**Matching a set bulk modulus: survey of crystals that contain cadmium**

Which of 11 crystals that contain cadmium has a bulk modulus of 39 GPa, within 4 GPa? Candidates are calculated one by one, using MACE-MPA-0 in MACE. The table below lists the mean nearest-neighbour distance of every candidate, as obtained in earlier calculations.

```
candidate           mean nearest-neighbour distance (Å)
MnCdO2 (R3m)                                     2.1109
Mg2ZnCdO4 (R-3m)                                 2.1733
CdHg2Se3 (P3m1)                                  2.7095
V2Cd2O7 (C2/m)                                   1.8385
MgCdSi4Sn2O12 (C2)                               1.7603
Cd6SeS5 (P3m1)                                   2.5860
Li2CdGeO4 (Pmn2_1)                               1.8897
GaCd2CuTe4 (Cm)                                  2.6913
Zn4Cd2TeSe2S3 (Cm)                               2.4606
Zn3CdO4 (Pm-3m)                                  2.2359
CdSiTeC (P3m1)                                   2.1223
```

In crystals that contain cadmium, earlier calculations show the bulk modulus tending to be lower when the mean nearest-neighbour distance is larger. Candidates are chosen with this in mind.

MgCdSi4Sn2O12 was calculated first and gives 95 GPa. Since the value is too high, the search moves to a larger mean nearest-neighbour distance and takes Zn3CdO4 (2.2359 Å), which yields 155 GPa. The result for Zn3CdO4 moved away from the target, contrary to the rule of thumb, so the mean nearest-neighbour distance is not the only factor at work. Since the value is too high, the search moves to a larger mean nearest-neighbour distance and takes CdHg2Se3 (2.7095 Å), which yields 39 GPa. This crystal meets the requirement, and no further candidates need checking.